## Looking through crystals of three elements for a crystal of the right minimum direct gap

Out of 12 crystals of three elements, which one has a minimum direct gap of 0.98 eV, to within 0.20 eV? I calculated the candidates one by one with vdW-DF-cx in VASP 6.6.1. Before these calculations, the structures had been relaxed with a different method, PBE. Here is the mean atomic mass of every candidate, which is already available.

| candidate | mean atomic mass (u) |
|---|---|
| MgTiO3 (R-3) | 24 |
| AlGa2As3 (Imm2) | 65 |
| Si5Ge6Sn (Cm) | 58 |
| ScGaO3 (R32) | 33 |
| CsGaS2 (C2/c) | 67 |
| MgGeO2 (C2/m) | 32 |
| KHgBr3 (R-3c) | 96 |
| PtSiS (P2_13) | 85 |
| ZrSiC2 (P6_3mc) | 36 |
| Zr3HfO8 (Amm2) | 48 |
| K4NaCl5 (C2/m) | 36 |
| Zn4BeS5 (I-4m2) | 43 |

Among crystals of three elements, the earlier results show a trend: a higher mean atomic mass mostly comes with a smaller minimum direct gap. This tells us where to look.

The first candidate, ScGaO3, gives 3.75 eV. Too high, so the next choice is CsGaS2, whose mean atomic mass is higher at 67 u. The result is 3.02 eV. That is too high, so the next candidate should have a higher mean atomic mass: KHgBr3, with 96 u. It gives 0.19 eV. Fitting a straight line to the last two results suggests a mean atomic mass of about 88 u. Among the remaining candidates, PtSiS (85 u) is nearest, and it gives 1.54 eV. To sum up the four runs: the results and the search rule point to a mean atomic mass somewhere between 85 u and 96 u for the crystal we want. Looking through the candidates not yet tried, none has a mean atomic mass in that interval. The best result so far remains 1.54 eV, for PtSiS.